**Dependence of the volume per atom of Hf4N3 (I4/mmm) on the share of N replaced by C**

At what share of N replaced by C does the volume per atom of Hf4N3 (I4/mmm) come to 14.25 Å³, within 0.05 Å³? To find out, calculations were run with PET-OMat-S in UPET. Calculations are available only at the settings 0, 33.3, 66.7, 83.3 and 100 %.

The first run, at 83.3 %, gives 14.10 Å³. This is too low. A single run does not show which way the setting should move, so a second run is made at 66.7 %. It gives 13.93 Å³. A straight line fitted to the previous two runs crosses the target at about 98 %. The next calculation uses the closest available setting, 100 %, and yields 14.25 Å³. That result is within the tolerance, and the search is complete after three runs.